# A search by effective hole mass among crystals of three elements

This search goes through 11 crystals of three elements to find an effective hole mass of 4.274 mₑ, within 0.050 mₑ. We calculate the effective hole mass with LDA in VASP 6.6.1 for one crystal at a time. Before these calculations, the crystal structures were relaxed with PBEsol.

We know the minimum direct gap of each candidate from earlier calculations, and the table shows these values.

\begin{tabular}{lrr}
\hline
candidate & structure & minimum direct gap (eV) \\
\hline
Al5As4P & Imm2 & 1.3 \\
InAlSb2 & P3m1 & 0.3 \\
LuTaO4 & Pnc2 & 3.7 \\
ScAgS2 & R3m & 1.7 \\
ZrHf3Se8 & I-42m & 0.7 \\
ScBN2 & P-4m2 & 0.5 \\
Ba2Hf7Se16 & R-3 & 1.3 \\
GeSO3 & P2\_1/m & 3.2 \\
HfP2S6 & Fdd2 & 2.2 \\
Ba3In2O6 & I4/mmm & 1.4 \\
ScAlO3 & Imma & 3.4 \\
\hline
\end{tabular}

Earlier results for crystals of three elements guide the search. In these crystals, the effective hole mass is mostly larger when the minimum direct gap is larger.

Starting with Ba3In2O6, we find an effective hole mass of 0.989 mₑ. The value falls short, so the search moves to a larger minimum direct gap. LuTaO4, at 3.7 eV, returns 4.275 mₑ. That matches the target of 4.274 mₑ, and the search stops after two runs.